Among 14 sheets that contain molybdenum, one with an electron affinity of 3.908 eV, within 0.020 eV, was sought. Candidates were calculated one after another with r2SCAN+D3(BJ) in GPAW.

Values of band gap for all candidates were available from earlier calculations and are tabulated below.

```
candidate,form,band gap (eV)
WMoS4,single layer,1.82
WMoTeSe3,2 layers,1.05
WMoTe2S2,3 layers,1.13
WMoSe2S2,3 layers,1.13
MoTeSe,single layer,1.38
Mo2Se3S,2 layers,1.14
WMo3S8,single layer,1.78
MoS2,single layer,1.75
WMo2Se6,single layer,1.58
W2MoSe2S4,single layer,1.79
ZrMo2O8,single layer,3.67
MoTe4Br,2 layers,1.16
W3MoS8,single layer,1.88
WMoSe4,2 layers,1.35
```

The search drew on earlier results for sheets that contain molybdenum, in which a larger band gap mostly coincided with a larger electron affinity.

For WMoS4, the first candidate, the result was 4.218 eV. Above target, so the search moved to a smaller band gap: WMoSe4 (1.35 eV) gave 3.895 eV. With this result inside the tolerance, the crystal was identified and no further candidates were examined. The search used two runs.